**Target minimum direct gap for Ga3AlAs4 (P3m1): search over strain along [0001] under uniaxial stress**

For Ga3AlAs4 (P3m1), the strain along [0001] under uniaxial stress giving a minimum direct gap of 0.58 eV within 0.01 eV is located by calculations with LDA in VASP 6.6.1. Runs can be performed at 0, +1.2, +2.4 and +3.6 %, and at no other setting.

At 0 %, the first run yields 0.63 eV.

The first run used the extreme setting at one end of the available range, and its value was already too high. Only settings on one side of it could therefore bring the value down, and the next run used +1.2 %, which gave 0.58 eV. This is within the tolerance, and the search was stopped after two runs.